**SrMg2N2 (P-3m1): finding the share of Mg replaced by Sb that gives the wanted lattice parameter c**

Here we look for a share of Mg replaced by Sb that brings the lattice parameter c of SrMg2N2 (P-3m1) to 6.61 Å. The tolerance is 0.05 Å. The runs use PBE in VASP 6.6.1. Only a fixed set of settings can be run: 0, 5.56, 12.5 and 25 %.

At 0 %, the first run gives 6.40 Å.

The first run sat at one end of the settings, and the value was too low. There is nowhere to go but the other way. So the next run uses 5.56 %, which gives 6.45 Å.

Using a straight line through the last two runs, we expect the target near 23.4 %. The closest setting is 25 %, and it gives 7.55 Å.

The results at 5.56 % and 25 % fall on either side of the target. We try 12.5 %, which lies between them, and get 6.70 Å.

Here the search ends without a match. Between the neighbouring settings 5.56 % and 12.5 %, the results bracket 6.61 Å. Neither is close enough. The closer one is 12.5 %, at 6.70 Å. A straight-line estimate puts the target at roughly 10.0 %.